## Selection of a crystal from crystals that contain bromine by its density of states near the Fermi level

The aim is to find which of 15 crystals that contain bromine has a density of states near the Fermi level of 0.51 states/eV per atom within 0.02 states/eV per atom. Calculations with PBE in CP2K 2026.2 treat the candidates one after the other. We relax all crystal structures with PBEsol before these calculations. For every candidate, the mean atomic mass is already known and appears in the table below.

| candidate | structure | mean atomic mass (u) |
|---|---|---|
| RbCuAgBr4 | I-4m2 | 82.4 |
| K2OsBr3Cl3 | Fmm2 | 68.3 |
| Rb2OsBr3Cl3 | Fmm2 | 78.6 |
| Na2OsBr3Cl3 | Fmm2 | 64.7 |
| Cs2OsBr3Cl3 | Fmm2 | 89.1 |
| Rb2GaAuBr6 | Fm-3m | 91.7 |
| NaTiBrN | R3m | 41.2 |
| RbLiCuBr4 | I-4m2 | 67.9 |
| MgNiPBr | Pmm2 | 48.5 |
| MgVPBr | Pmm2 | 46.5 |
| Fe2AsBr | P-6m2 | 66.6 |
| ZnCoAsBr | R3m | 69.8 |
| TlSbPBr | R3m | 109.3 |
| SrTaP2Br | Ima2 | 82.1 |
| Cs2InAuBr6 | P4/mmm | 105.7 |

The choice of candidates follows a trend seen in earlier results for crystals that contain bromine. In these, a higher mean atomic mass usually comes with a lower density of states near the Fermi level.

Our first calculation, for MgNiPBr, gives 0.70 states/eV per atom.

The value exceeds the target. We therefore choose Na2OsBr3Cl3, whose mean atomic mass is higher at 64.7 u, and obtain 0.50 states/eV per atom.

With this result inside the tolerance, the search identifies this crystal and concludes after two runs.